Here the task is to find which biaxial strain in the (001) plane gives MoSiGe (P4/mmm) a density of 7.609 g/cm³, within 0.010 g/cm³, and PBE calculations in VASP do the work. Now, runs can be done at -0.75, 0, +0.75 and +1.5 %, but not at any other setting.

We start at 0 %, which gives 7.520 g/cm³.

What we have so far is too low. Physics helps here: stretching a crystal usually lowers its density. Following that, the next setting is −0.75 %, and it gives 7.609 g/cm³. This lands close enough to 7.609 g/cm³, so we are done after two runs.